# Finding a target density among crystals of four elements

Which of 17 crystals of four elements has a density of 4.3 g/cm³, within 0.2 g/cm³? The density is calculated for one candidate at a time, with PET-MAD-S 1.6+D3(BJ) in UPET. The mean atomic mass is already known for each candidate and is listed below.

```
candidate    structure  mean atomic mass (u)
Sr2H2BrCl         P4mm                  48.8
AlGaAg2Te4         I-4                 102.9
YAl2InN4          Pmm2                  39.2
SrCaNCl            R3m                  44.3
Ba2CaMoO6        Fm-3m                  50.7
YScGaN3           Pmmm                  40.9
BiSb3Te4Se2        R3m                 124.3
Al6SbAsP4           Cm                  40.2
Na2TiMoO6           R3                  28.6
Al2GaInN4           Cm                  36.8
WMoSe2S2            Cm                  83.6
LiZnPS4            I-4                  33.1
Al4GaAsP4          R3m                  37.6
HfZnCu2S4        I-42m                  62.4
GaIn2As2P        I-4m2                  80.0
In2Cu2SeS3          C2                  66.5
SiSn2PbO8         Cmmm                  50.1
```

In earlier results for crystals of four elements, the mean atomic mass and the density mostly rise together: a higher mean atomic mass goes with a higher density. This is used to select the next candidate. The first candidate is SiSn2PbO8, and its density comes out as 7.4 g/cm³. The result exceeds the target. The next candidate therefore has a lower mean atomic mass: Na2TiMoO6 (28.6 u), which gives 4.3 g/cm³. The result falls within the tolerance, and the search among the crystals stops here after two runs.